## Finding a crystal with a given density among crystals of four elements

Here it is shown how one of 13 crystals of four elements can be found with a density within 0.300 g/cm³ of 5.591 g/cm³. Each calculation is made with PBEsol in VASP and covers a single candidate. Each candidate has a known mean atomic mass, and these values are listed in the following table.

| candidate | mean atomic mass (u) |
|---|---|
| KZr2FeO6 (P4/mmm) | 37 |
| Al3In2P4N (Cm) | 45 |
| Mg5TeSeS3 (Cm) | 42 |
| Ti2Al12WMo (I4/mmm) | 44 |
| AgSbSeO (P3m1) | 81 |
| ScAl3B4N8 (Pm) | 18 |
| In8SbAs6P (Pmm2) | 95 |
| Hg3SnTe2Se2 (C2/m) | 142 |
| TaIrRuGe (P4mm) | 137 |
| VMnPbAs (P3m1) | 97 |
| BaSn2PbSe6 (P4/mmm) | 106 |
| MnFe6PdPt2 (P4mm) | 89 |
| La2AlCu3O6 (C2/m) | 49 |

From earlier results it is known that, for crystals of four elements, the density is mostly higher when the mean atomic mass is higher. This rule, which is limited to crystals of four elements, is followed here.

The calculation is first made for Al3In2P4N, giving 3.755 g/cm³. The result lies below the target. For this reason La2AlCu3O6 is taken next, as its mean atomic mass is higher (49 u). A value of 5.557 g/cm³ is obtained. This crystal is therefore the one that was looked for, and the search is complete.